# A search over crystals that contain sodium for a target Debye temperature

Take 12 crystals that contain sodium. We look for a Debye temperature of 366 K, with a tolerance of 7 K. We calculate one crystal after another with LDA in SIESTA. One thing is known in advance: the mean atomic mass. This table gives it for each candidate.

| candidate | structure | mean atomic mass (u) |
|---|---|---|
| NaAl2AgSe4 | I-4 | 62.6 |
| NaCu2 | cubic Laves | 50.0 |
| NaAu2 | cubic Laves | 139.0 |
| KNaSe | P4/nmm | 47.0 |
| Na3As | P6_3/mmc | 36.0 |
| NaLi2Pb | Heusler | 61.0 |
| Na3Sb | P6_3/mmc | 47.7 |
| NaLi5Sb2 | P3m1 | 37.7 |
| Na4H3I | Pm-3m | 27.7 |
| NaLiCl2 | P4/mmm | 25.2 |
| Na3P | P6_3/mmc | 25.0 |
| Na7LiS4 | P-43m | 24.7 |

Earlier results give us a hint for crystals that contain sodium. Those with a higher mean atomic mass mostly have a lower Debye temperature. We let this guide the choice.

The search begins with NaLi5Sb2. Its Debye temperature is 331 K. That is too low. So we want a crystal whose mean atomic mass is lower. We take Na7LiS4, with a mean atomic mass of 24.7 u. It gives 374 K. Fit a line through the two latest results. It suggests a mean atomic mass of roughly 27.1 u. Among the rest, Na4H3I is closest with 27.7 u. That gives 300 K. The value is below the target. Next comes a crystal with a lower mean atomic mass: Na3P, at 25.0 u. Its result is 362 K. That result falls inside the tolerance. The search ends here with this crystal, after four runs.